Calculations with PBE in VASP are used to find, among 12 crystals of space group F-43m, a crystal with a volume per atom of 20.6 Å³, within 0.3 Å³. The candidates are treated one at a time. The table below gives the mean atomic mass of the candidates, known before the search begins.

| candidate | mean atomic mass (u) |
|---|---|
| Li5PO | 12 |
| TaGePbBiO6 | 77 |
| Mn2CoSn | 72 |
| CaLiAlHg | 69 |
| BaSrLiReO6 | 51 |
| Ba4ZnNi | 112 |
| TiCoPtMo | 99 |
| CuAgAuSn | 122 |
| CaZrSnPbO6 | 55 |
| BaCaHfTiO6 | 50 |
| SrMgTaAlO6 | 42 |
| ZnCo4CuS8 | 44 |

For crystals of space group F-43m, previous results suggest that the mean atomic mass and the volume per atom tend to rise together: those with a higher mean atomic mass mostly have a larger volume per atom. This serves as a guide in the present search.

The first candidate is Ba4ZnNi, with a volume per atom of 38.3 Å³. This value is too high, so a crystal with a lower mean atomic mass is considered next: SrMgTaAlO6, whose mean atomic mass is 42 u. It gives 11.6 Å³. Linear estimation from the two latest results indicates a mean atomic mass of about 66 u. Of those remaining, CaLiAlHg (69 u) is the nearest, and it gives 20.6 Å³. With this result, the crystal sought has been found, the target of 20.6 Å³ having been met after three runs.